Among 11 films with (11-20) faces, we look for one with an ionisation energy within 0.06 eV of 6.09 eV. Calculations with rSCAN in VASP 6.6.1 are run for one candidate at a time. The geometry of each crystal was taken from a previous relaxation with PBEsol.

The table below lists the band gap of every candidate, taken from earlier calculations.

```json
[
  {"candidate": "Sn2PbTe2Se(11-20)", "crystal structure": "P3m1", "film": "8.8 Å", "band gap (eV)": 0.8},
  {"candidate": "RbKCl2(11-20)", "crystal structure": "R-3m", "film": "11.3 Å", "band gap (eV)": 5.0},
  {"candidate": "MgZnO2(11-20)", "crystal structure": "P3m1", "film": "9.8 Å", "band gap (eV)": 2.6},
  {"candidate": "LiAlO2(11-20)", "crystal structure": "R-3m", "film": "8.4 Å", "band gap (eV)": 4.1},
  {"candidate": "Al2PN(11-20)", "crystal structure": "R3m", "film": "10.3 Å", "band gap (eV)": 1.1},
  {"candidate": "Si2GeSn(11-20)", "crystal structure": "R3m", "film": "8.2 Å, H-capped", "band gap (eV)": 1.4},
  {"candidate": "Al2Ga5In3N10(11-20)", "crystal structure": "–", "film": "8 Å, Al at the surface", "band gap (eV)": 1.4},
  {"candidate": "HgS(11-20)", "crystal structure": "wurtzite", "film": "4.2 Å", "band gap (eV)": 1.8},
  {"candidate": "TlBiS2(11-20)", "crystal structure": "R-3m", "film": "4.1 Å", "band gap (eV)": 2.2},
  {"candidate": "BiSb(11-20)", "crystal structure": "R3m", "film": "6.7 Å", "band gap (eV)": 0.3},
  {"candidate": "CsLuS2(11-20)", "crystal structure": "P6_3/mmc", "film": "9.9 Å", "band gap (eV)": 2.5}
]
```

For films with (11-20) faces, earlier results show that band gap and ionisation energy mostly rise together: a larger band gap usually means a higher ionisation energy. The choice follows from this. Our first choice is Si2GeSn(11-20), and its ionisation energy is 4.77 eV. Too low. A larger band gap should help, so the next candidate is LiAlO2(11-20), with a band gap of 4.1 eV. It gives 6.18 eV. Too high. A smaller band gap should help, so the next candidate is MgZnO2(11-20), with a band gap of 2.6 eV. It gives 6.04 eV. The search is therefore complete after three runs, and this crystal is the answer.